## Finding the pressure that gives Na2La2SbCl5 (I4/mmm) a chosen lattice parameter a

At which pressure does the lattice parameter a of Na2La2SbCl5 (I4/mmm) come to 6.064 Å, within 0.007 Å? We determine this with r2SCAN+D3(BJ) in VASP 6.6.1. The available settings are 0, 0.5, 1 and 2 GPa, and no others.

The search begins at 0 GPa, where the result is 6.138 Å. The value so far is too high. Since pressure usually shortens the lattice parameters, the next run moves to 1 GPa, which gives 6.065 Å. The result meets the target within the tolerance, and the search stops after two runs.